We have 13 films with (110) faces and want one with an electron affinity of 3.339 eV, give or take 0.200 eV. Each candidate gets its own r2SCAN calculation in GPAW 26.7.0. Earlier calculations already give the band gap of each candidate, listed below.

```
candidate     crystal structure    film  band gap (eV)
K2SiF6(110)               Fm-3m   5.7 Å          7.905
Zn3SO2(110)              Cmc2_1  15.3 Å          2.098
SiO2(110)                C222_1   4.4 Å          6.476
ZnS(110)            zinc blende  11.4 Å          2.925
AlP(110)            zinc blende  13.5 Å          1.434
HfO2(110)              I4_1/amd   4.2 Å          3.399
TiCoBi(110)        half-Heusler   8.4 Å          0.385
BP(110)             zinc blende  20.8 Å          0.603
YN(110)               rock salt  10.3 Å          0.940
SnSeS(110)                 Imma   5.3 Å          1.264
TiSnS4(110)                Imma   5.0 Å          1.179
Cs2IBr(110)              P4/mmm   6.2 Å          4.427
Cd3SeS2(110)             Cmc2_1   6.3 Å          2.322
```

In earlier results for films with (110) faces, candidates whose band gap is larger mostly have an electron affinity that is smaller. This guides which one the search tries.

The first candidate is TiSnS4(110), and its electron affinity comes out at 5.091 eV. Too high. We turn to HfO2(110), whose band gap is larger at 3.399 eV, and obtain 2.159 eV. On a straight line, the target sits at a band gap around 2.506 eV. We pick Cd3SeS2(110), whose band gap of 2.322 eV comes closest, and obtain 3.928 eV. Drawing a straight line through the latest two points, we expect the target at a band gap of about 2.681 eV. ZnS(110), with 2.925 eV, is the nearest choice and returns 3.401 eV. With that, the search finds its crystal and ends.